Among 10 crystals that contain gold, the search looks for a mean nearest-neighbour distance of 2.62 Å, allowing 0.02 Å. Each candidate is calculated separately with r2SCAN in VASP. The mean atomic mass of every candidate is already known and is listed below.

```
candidate,mean atomic mass (u)
In2AuSn2 (C2/c),132.81
Na6AgAuO2 (Fm-3m),47.48
InAu3Sb2 (I4/mmm),158.21
Au3BiSe4 (C2/m),139.47
AuSi (NiAs type),112.53
Al3Au5 (Cmmm),133.22
VAu3O4 (I-42m),88.23
Au4PbBi (F-43m),200.68
YAu (CsCl type),142.94
BaAu5 (P6/mmm),187.03
```

The choice of the next candidate follows a trend from earlier results for crystals that contain gold: where the mean atomic mass is higher, the mean nearest-neighbour distance is mostly larger as well.

The calculation for Au4PbBi comes first and yields 3.01 Å.

Since the value is above the target, the search moves to a lower mean atomic mass. YAu, at 142.94 u, yields 3.11 Å.

Contrary to the rule of thumb, YAu lies further from the target. Factors other than the mean atomic mass play a part. The search goes on. Since the value is above the target, the search moves to a lower mean atomic mass. VAu3O4, at 88.23 u, yields 1.96 Å.

Fitting a straight line to the last two points places the target near a mean atomic mass of 119.63 u. AuSi, with 112.53 u, is nearest among those left and yields 2.63 Å.

This matches 2.62 Å within the tolerance. The search ends here.